Adjusting biaxial strain in the (001) plane to reach a target strain normal to the plane in Sc3Al2InN6 (Cm)

For Sc3Al2InN6 (Cm), the question is which biaxial strain in the (001) plane gives a strain normal to the plane of 0.387 %, with a tolerance of 0.080 %. The runs use SevenNet-l3i5 in SevenNet. Calculations are available only at -1.5, -0.75, +0.75 and +1.5 %.

A first run at +0.75 % yields -0.386 %.

So far the value is too low. It is known that a crystal that is stretched in a plane usually gets thinner across it, and this points to -1.5 % as the next setting. The calculation there gives 0.763 %.

The last two runs, joined by a straight line, point to about -0.76 %. The nearest setting on offer is -0.75 %. It gives 0.382 %.

This meets the target of 0.387 % within the tolerance, which ends the search.